To find which of 11 crystals that contain germanium reaches a formation energy of 0.2882 eV/atom (within 0.0500 eV/atom), I calculated candidates one after the other using MACE-MPA-0 in MACE.

For each candidate, the mean nearest-neighbour distance is known from previous calculations:

| candidate | mean nearest-neighbour distance (Å) |
|---|---|
| Na5InGe2 (P2_1/m) | 2.8999 |
| TiVSi2Ge2 (C2) | 2.5650 |
| SiGe7Sn2 (Cm) | 2.4846 |
| GeCO4 (P4/nbm) | 1.5390 |
| SrGe6N8 (Imm2) | 1.9029 |
| GePb (I-4m2) | 2.9851 |
| LiOsGe2O6 (Fm-3m) | 2.0699 |
| Ta3MoSi4Ge4 (I4mm) | 2.6893 |
| ScGeBiTe2Se2 (Pmm2) | 2.7621 |
| Si2Ge3Sn2C (Fmm2) | 2.1978 |
| Ba3GeSnB6O16 (P1) | 1.6188 |

The guide here was a trend from earlier results for crystals that contain germanium, in which a larger mean nearest-neighbour distance mostly comes with a higher formation energy.

Starting with Na5InGe2, I got a formation energy of -0.0884 eV/atom. The value was below the target. Going to a larger mean nearest-neighbour distance meant GePb, at 2.9851 Å, which gave 0.2720 eV/atom. So the answer is GePb, at 0.2720 eV/atom. It took two runs.